The goal is the biaxial strain in the (0001) plane at which LiAlO2 (R-3m) has an in-plane stress of −4.137 GPa, to within 0.500 GPa. Runs use PBEsol in VASP. Settings available for runs: -1, -0.5, +0.5 and +1 %. Intermediate values are not covered.

A first run at −0.5 % yields −2.529 GPa. The value so far is too high. Since more stretching needs more tensile stress, the next setting is −1 %, which gives −5.167 GPa. No setting reaches the target. −1 % and −0.5 % are neighbouring settings whose results bracket −4.137 GPa, but neither lies within the tolerance. The closer one is −1 %, with −5.167 GPa. A straight line between the two results reaches the target at about −0.80 %.